Screening crystals of four elements for a chosen formation energy

The task is to find, among 13 crystals of four elements, a crystal with a formation energy of -0.4819 eV/atom, give or take 0.1000 eV/atom. We compute the candidates one by one with rSCAN in GPAW 26.7.0. Earlier calculations give the volume per atom of each candidate. They are listed below.

| candidate | volume per atom (Å³) |
|---|---|
| ZrAl2PbO6 (I-42m) | 10.34 |
| InBSbP (P3m1) | 21.70 |
| LaYBe3As4 (P-6m2) | 23.08 |
| AlInCu2O4 (P-3m1) | 11.76 |
| LaScNb2O8 (I-4) | 12.42 |
| BaZrAl2O6 (I-42m) | 10.77 |
| GaBPN (P3m1) | 11.90 |
| YAl2GaN4 (P3m1) | 12.44 |
| Cd2Cu2AsP (P-6m2) | 17.71 |
| Ba2MgTeO6 (Fm-3m) | 13.43 |
| Ga4TeSeS2 (Pm) | 26.17 |
| Li2CuHgSb2 (P3m1) | 20.94 |
| In6SbAs2P3 (P3m1) | 28.01 |

We use a trend from earlier results for crystals of four elements: where the volume per atom is larger, the formation energy is mostly higher.

1. The search begins with In6SbAs2P3. The result is -0.3215 eV/atom.
2. Too high. Next is Ga4TeSeS2, whose volume per atom is smaller, at 26.17 Å³. The result is -0.5772 eV/atom.

That is the crystal we were after. The search ends.